The question was at which strain along [0001] under uniaxial stress the density of ZrMoN2 (P-6m2) reaches 8.281 g/cm³, to within 0.007 g/cm³. I've tried to answer it with PBEsol calculations in VASP. The set-up only allows runs at -1.2, 0, +1.2 and +2.4 %, so I can't check any intermediate values.

To begin with I did a run at 0 % and got 8.337 g/cm³. So far the value had come out too high. As stretching a crystal usually lowers its density, the sensible next step was +1.2 %, and that run gave 8.303 g/cm³.

Fitting a straight line to the last two runs points to about +2.0 %. The run at +2.4 %, as close to that as the settings allow, gave 8.267 g/cm³. So the search ends without a match. The target, 8.281 g/cm³, falls between the results for the neighbouring settings +1.2 % and +2.4 %, and neither is within the tolerance. The closest result is 8.267 g/cm³, for +2.4 %. On a straight line between the two, the target would be met at about +1.9 %.